# Which strain along [001] under uniaxial stress brings TiMo (Cmmm) to the wanted density

The question was at which strain along [001] under uniaxial stress the density of TiMo (Cmmm) reaches 7.559 g/cm³, within 0.004 g/cm³. I answered it with r2SCAN calculations in VASP. Only -1.5, 0, +1.5 and +3 % are available as settings for these runs.

I started at 0 %, which gave 7.532 g/cm³.

With the current value too low, and given that stretching a crystal usually lowers its density, the sensible next step was −1.5 %. It produced 7.559 g/cm³. With that, the target of 7.559 g/cm³ is met within the tolerance, and the search is done.